We search 10 crystals of three elements for a volume per atom of 10.5 Å³ within 0.8 Å³, running MS0 in VASP 6.6.1 on one candidate after another.

Each candidate's mean atomic mass is already known and appears below.

\begin{tabular}{lr}
\hline
candidate & mean atomic mass (u) \\
\hline
WMoSe6 (P4/n) & 94.20 \\
TaVN2 (P-6) & 64.98 \\
Nb6As5P (P-62m) & 80.25 \\
Sr3MgO (Pm-3m) & 60.63 \\
AgPN2 (I-42d) & 41.71 \\
TaNiSi4 (R-3m) & 58.66 \\
Ti2N2O (Cmc2\_1) & 27.95 \\
Cd4Se3S (P-43m) & 89.83 \\
WMoO6 (P4/n) & 46.97 \\
HfTiGe (P4/nmm) & 99.66 \\
\hline
\end{tabular}

Among crystals of three elements, those with a higher mean atomic mass mostly have a larger volume per atom, according to earlier results. We use this to choose the next candidate.

First, WMoSe6 yields 30.6 Å³.

To bring the value down, we pick a crystal with a lower mean atomic mass, AgPN2 at 41.71 u. It gives 11.0 Å³.

That result matches the target within the tolerance, and this crystal is the one the search looks for.